Here it is shown how one of 15 crystals that contain ruthenium can be found with a density of states near the Fermi level within 0.03 states/eV per atom of 1.10 states/eV per atom. Each calculation is made with r2SCAN in VASP and covers a single candidate. A different method, PBE, had been used to relax the crystal structures before these calculations were made. Each candidate has a known mean atomic mass, and these values are listed in the following table.

<table>
<tr><th>candidate</th><th>mean atomic mass (u)</th></tr>
<tr><td>CoNiRuSi6 (P3m1)</td><td>43.02</td></tr>
<tr><td>CoPtRuSi6 (I4mm)</td><td>58.18</td></tr>
<tr><td>LaRu3Pb2 (P6/mmm)</td><td>142.75</td></tr>
<tr><td>KLaRu2O6 (P4/mmm)</td><td>47.61</td></tr>
<tr><td>CoCuRu (Imm2)</td><td>74.52</td></tr>
<tr><td>BaSrRu2O6 (P4/mmm)</td><td>52.31</td></tr>
<tr><td>TiTaRu2 (Pmma)</td><td>107.74</td></tr>
<tr><td>ZrRuN (Pmn2_1)</td><td>68.77</td></tr>
<tr><td>AlNiIrRu (R3m)</td><td>94.74</td></tr>
<tr><td>CoNi2Ru (Cc)</td><td>69.35</td></tr>
<tr><td>LuAg2RuO4 (C2/m)</td><td>69.47</td></tr>
<tr><td>Sr2HfRuO6 (C2/m)</td><td>55.08</td></tr>
<tr><td>Ba2TiRuO6 (Amm2)</td><td>51.96</td></tr>
<tr><td>HfRuSi2 (Pmma)</td><td>83.93</td></tr>
<tr><td>Ba2VRuO6 (P4/mmm)</td><td>52.27</td></tr>
</table>

Earlier results for crystals that contain ruthenium show that those with a higher mean atomic mass mostly have a higher density of states near the Fermi level. This is used to guide the choice of the next candidate. A value of 0.89 states/eV per atom is obtained for CoCuRu, the first candidate. This result is too low, so a crystal with a higher mean atomic mass is chosen next: AlNiIrRu, whose mean atomic mass is 94.74 u. It gives 1.11 states/eV per atom. Since the result is close enough to the target, 1.10 states/eV per atom, this crystal is taken as the answer.